## Setting the share of Br replaced by Cl to reach a target formation energy in Sc2PBr3 (P4/mmm)

This section finds the share of Br replaced by Cl that gives Sc2PBr3 (P4/mmm) a formation energy of -1.90 eV/atom, within 0.02 eV/atom. All runs used PET-MAD-S 1.6 as implemented in UPET. Only 0, 33.3, 66.7 and 100 % are available as settings for the runs.

The run at 33.3 % gives -1.68 eV/atom. Since the result is too high, we tried 100 % to see the trend. It gives -1.91 eV/atom. This is within the tolerance, and the search ends.